We want to find the biaxial strain in the (001) plane at which PdSi (Pnma) has a density of 7.471 g/cm³, give or take 0.008 g/cm³. To find it, we run PBE in VASP. Runs exist for -0.75, 0, +0.75 and +1.5 %. Those are the only settings we can pick from.

So first we try 0 %. That gives 7.422 g/cm³. The value so far is too low. We know that stretching a crystal usually lowers its density, so the next setting should lie on the side that corrects this. That points to −0.75 %, which gives 7.474 g/cm³. That meets the target of 7.471 g/cm³ within the tolerance. The search took two runs in total. An interpolation between the runs puts an exact 7.471 g/cm³ at roughly −0.707 %.